# Setting the volume per atom of VP (NiAs type) by variation of share of P replaced by As

For VP (NiAs type), the share of P replaced by As was sought at which the volume per atom equalled 14.077 Å³ to within 0.100 Å³. The volume per atom was calculated with PET-OMat-S using UPET. No settings other than 0, 33.3, 50, 83.3 and 100 % could be used for the runs.

Starting at 0 %, the calculation gave a value of 13.267 Å³.

Since the first run already lay at an end of the range and fell below the target, the remaining choices lay on a single side. The search moved to 50 %, where the result was 14.360 Å³.

The last two results, joined by a straight line, pointed to roughly 37 %. Since 33.3 % was the nearest available setting, the run was made there, giving 14.019 Å³.

The value was within the tolerance, so the search concluded after three runs.